At which strain along [001] under uniaxial stress does the electronic permittivity of ZrCoBi (half-Heusler) come to 20.021, within 0.006? We determine this with PBEsol in VASP. Only the settings -1.5, -1, -0.5 and 0 % are open to calculation.

The first run, at 0 %, gives 20.108. A first result above the target at the outermost setting leaves only one direction open. The search therefore turns to −0.5 % and finds 20.061. A straight line through the last two runs reaches the target at about −0.93 %. The nearest available setting is −1 %, and it gives 20.023. This lies within the tolerance of the target, so the search ends.